## Locating a prescribed density of states near the Fermi level within a set of crystals of space group R3m

The search covers 11 crystals of space group R3m. The target is a density of states near the Fermi level of 0.373 states/eV per atom with a tolerance of 0.020 states/eV per atom, and each candidate is calculated singly with AM05 in VASP. The crystal structures were relaxed beforehand with PBE. The mean atomic mass is already known for every candidate. The table below lists it.

```
candidate	mean atomic mass (u)
Hf2Ti2CN3	63
InAuTeS	118
Mg2HgGeO4	48
Hf3Ti2CN4	70
CuSbSe2	86
CuSbS2	62
GaAuTeS	107
Co2Ni3Cu2	60
Mg2CuGeO4	31
GaInAsN	68
ZnGeSb2	95
```

Among crystals of space group R3m, a higher mean atomic mass mostly goes with a smaller value of the density of states near the Fermi level, according to earlier results. The search uses this relation.

The calculation begins with Hf3Ti2CN4 and yields 0.338 states/eV per atom. This result is too low. A crystal with a lower mean atomic mass is taken next. This is GaInAsN, with a mean atomic mass of 68 u, and it gives 0.299 states/eV per atom. The result for GaInAsN moved away from the target, against the rule of thumb. The mean atomic mass is therefore not all that counts. The search goes on. Since the result is too low, a candidate with a lower mean atomic mass is chosen. Co2Ni3Cu2 has a mean atomic mass of 60 u and gives 1.066 states/eV per atom. Drawing a straight line through the two latest results gives a mean atomic mass of roughly 67 u. Among those left, Hf2Ti2CN3 lies nearest, at 63 u. It yields 0.361 states/eV per atom. It meets the target of 0.373 states/eV per atom within the tolerance. The search ends after four runs.